We search for the biaxial strain in the (110) plane that brings the band gap of Al2Ga3InP6 (P-4m2) to 1.009 eV ± 0.010 eV. All runs use PBEsol in ABINIT. The choice of setting is limited to -3, -2, -1 and 0 %.

A first calculation at 0 % yields 1.290 eV. The first run used a setting at one end of the range. Its result was too high. Only settings on one side remain, so the next run uses −1 %. It gives 1.200 eV. Drawing a straight line through the last two results gives about −3.1 %. At −3 %, the nearest setting, the result is 1.010 eV. This is within the tolerance, so the search ends.